We look for the strain along [010] under uniaxial stress that brings the transverse strain of GdY3Cu2O8 (Amm2) to -0.21 %, with a tolerance of 0.04 %. The calculations use r2SCAN as implemented in the unnamed code. We can run calculations at -2, -1, +1 and +2 %, and at no other settings.

The first run, at -1 %, gives 0.19 %. So far the value is too high. Since a crystal that is stretched in one direction usually shrinks across it, the next run moves to the side that this points to, with +2 %, and gives -0.36 %. A linear estimate through the two most recent results points to about +1.2 %. At +1 %, the nearest setting available, we get -0.19 %. The result falls within the tolerance, which completes the search in three runs.